The minimum direct gap of MgTe (P6_3mc) depends on the pressure, and HSE06@PBE runs in GPAW 26.7.0 are used to find where it reaches 3.541 eV, within 0.030 eV. A prior relaxation with PBE provided the crystal structures for these calculations. Runs are available only at the following settings: 0, 1.5, 3 and 4.5 GPa.

Starting at 3 GPa, the run returns 3.476 eV. The value is below the target, and the direction is not yet known. A second run is made at 1.5 GPa, giving 3.304 eV. The direction was wrong. A run at 4.5 GPa, on the opposite side, gives 3.631 eV. Between 3 GPa and 4.5 GPa the result passes the target of 3.541 eV, but both values stay outside the tolerance and no further setting is available. The best result is 3.476 eV, at 3 GPa. A straight line through the two results reaches the target at about 3.6 GPa.

For reference, the runs described above appear below in the order of execution.

\begin{tabular}{lr}
\hline
pressure (GPa) & minimum direct gap (eV) \\
\hline
3 & 3.476 \\
1.5 & 3.304 \\
4.5 & 3.631 \\
\hline
\end{tabular}